Candidates from films with (110) faces that contain molybdenum with a prescribed surface energy

Which of 16 films with (110) faces that contain molybdenum has a surface energy of 3.101 J/m² within 0.030 J/m²? To answer this, candidates were calculated one after another using PBEsol as implemented in the unnamed plane-wave code. For reference, the values of mean nearest-neighbour distance obtained in earlier calculations are summarised below for all candidates.

| candidate | crystal structure | film | mean nearest-neighbour distance (Å) |
|---|---|---|---|
| TiNi4Mo(110) | C2/m | 10.1 Å | 2.450 |
| TiMo6(110) | C2/m | 8.6 Å | 2.574 |
| TaWMo2(110) | Heusler | 9.0 Å | 2.667 |
| Ta4WMo5(110) | P4/mmm | 9.0 Å | 2.691 |
| Ta5CoMo4(110) | P4/mmm | 9.0 Å | 2.644 |
| W4Mo3(110) | I4/mmm | 11.1 Å | 2.659 |
| Mo(110) | bcc | 15.5 Å | 2.665 |
| Co2NiMo2(110) | I4/mmm | 5.5 Å | 2.464 |
| Nb2Mo3(110) | C2/m | 12.7 Å | 2.663 |
| Ta5W4Mo(110) | P4/mmm | 9.1 Å | 2.722 |
| TaMoN(110) | P4/nmm | 10.8 Å | 2.130 |
| TiTa4Mo5(110) | P4/mmm | 4.5 Å | 2.617 |
| WMoSi4(110) | Imma | 3.9 Å | 2.404 |
| Mo6C5(110) | C2/m | 8.8 Å | 2.004 |
| TaNb4Mo5(110) | P4/mmm | 9.0 Å | 2.702 |
| TiNb2Mo3(110) | P4/mmm | 9.0 Å | 2.661 |

Previous results for films with (110) faces that contain molybdenum show a general tendency for the surface energy to be higher when the mean nearest-neighbour distance is larger, and candidates were chosen with this in mind.

We began with Mo6C5(110), obtaining a surface energy of 2.134 J/m².

Since the result is too low, a candidate with a larger mean nearest-neighbour distance was selected, namely Ta5CoMo4(110) (2.644 Å), which gives 2.849 J/m².

Being below the target, this result points to a larger mean nearest-neighbour distance. Ta5W4Mo(110), with 2.722 Å, was therefore calculated next and gives 3.108 J/m².

This crystal meets the requirement, and no further candidates were examined.